The question here is at which biaxial strain in the (001) plane the mean nearest-neighbour distance of WMo2TeO12 (Cm) reaches 1.8213 Å, within 0.0004 Å. We'll answer it with optB88-vdW calculations in CP2K 2026.2. We can only run it at -1.5, -1, -0.5 and 0 %, so those are the settings to pick from.

Our first run is at -0.5 %, and it comes out at 1.8240 Å.

So far the result is too high. The physics helps here: stretching a crystal usually moves its atoms apart. Following that, we pick -1 %, which comes out at 1.8212 Å. -1 % works, giving 1.8212 Å. We needed two runs to get there.